# Searching films that contain fluorine for a wanted ionisation energy

The task here is to pick out, from 10 films that contain fluorine, one with an ionisation energy of 2.4 eV to within 0.1 eV. The ionisation energy is calculated one crystal after another, using r2SCAN in VASP 6.6.1.

For each candidate, the band gap from earlier calculations is as follows.

```
candidate,crystal structure,film,band gap (eV)
Rb2NaCoF6(110),Fm-3m,6.1 Å,1.026
GaInF6(11-20),R-3,5.2 Å,4.610
CaClF(11-20),P6_3/mmc,3.9 Å,6.176
Ca2SF2(10-11),P-3m1,9.0 Å,1.465
LaOF(0001),R-3m,20.1 Å,4.530
PbF2(001),P4_12_12,6.0 Å,4.586
KSrCO3F(11-20),P-6m2,5.2 Å,4.244
CaZnF4(001),I4_1/a,11.0 Å,5.759
RbNaF2(110),P4/mmm,13.2 Å,5.347
LuOF(0001),R-3m,18.6 Å,5.108
```

Earlier results for films that contain fluorine show that those with a larger band gap mostly have a higher ionisation energy as well. That guides which candidate to try.

GaInF6(11-20) goes first and comes out at 10.2 eV.

That's too high, so next is a crystal with a smaller band gap: Ca2SF2(10-11), at 1.465 eV. It gives 2.4 eV.

Ca2SF2(10-11) meets the target of 2.4 eV with 2.4 eV, after two runs.